The volume per atom of Co3NiRu3 (R3m) as a function of strain along [0001] under uniaxial stress

At what strain along [0001] under uniaxial stress would the volume per atom of Co3NiRu3 (R3m) reach 11.961 Å³, within 0.020 Å³? Calculations with PBEsol in VASP were used to find out. Only a fixed set of settings was available for the simulations: -1.5, 0, +1.5 and +3 %.

At +3 %, the starting point, the result was 12.082 Å³. The value so far was too high. Since stretching a crystal usually gives it more volume, the next run used 0 %, which gave 11.851 Å³.

The last two runs, joined by a straight line, pointed to roughly +1.4 %. At +1.5 %, the closest setting on offer, the result was 11.964 Å³. The value was within the tolerance of the target, which ended the search after three runs.